The strain along [1-100] under uniaxial stress at which the density of TiS2 (CdI2 type) reaches 3.616 g/cm³, within 0.005 g/cm³, is determined from LDA calculations performed with CP2K 2026.2. Runs could be performed at -2.4, -1.2, 0, +1.2 and +2.4 % only.

At 0 %, a value of 3.591 g/cm³ is obtained. Because stretching a crystal usually lowers its density and the current value was too low, -2.4 % was chosen for the next run, giving 3.647 g/cm³. A straight line through the last two runs reaches the target at about -1.1 %. The nearest available setting, -1.2 %, gives 3.619 g/cm³. The target of 3.616 g/cm³ is thus met within the tolerance, and no further runs were required.